Which of 10 crystals of space group P4/mmm has an elastic constant C33 of 269 GPa, within 10 GPa? We calculate the elastic constant C33 for one candidate at a time with MACE-MPA-0 in MACE 0.3.16.

The following table lists the mean nearest-neighbour distance for each candidate, taken from earlier calculations.

```
candidate  mean nearest-neighbour distance (Å)
Sc2GaCo                                   2.77
BaSrPb2O6                                 2.33
Co7Cu                                     2.47
TiNbCo6                                   2.55
Pt2SiGe                                   2.65
Ta3Cr5                                    2.60
Hf3NbO8                                   2.18
AgAu                                      2.93
Sc2PI3                                    2.84
BaGeSO2                                   2.33
```

The choice follows a trend in earlier results for crystals of space group P4/mmm: where the mean nearest-neighbour distance is larger, the elastic constant C33 is mostly lower. We start with AgAu, which gives 124 GPa. To bring the result up toward the target, we choose a smaller mean nearest-neighbour distance: Pt2SiGe with 2.65 Å, giving 148 GPa. Too low, so we turn to Co7Cu, whose mean nearest-neighbour distance of 2.47 Å is smaller. It gives 269 GPa. This crystal is the one the search looks for, so the search ends here.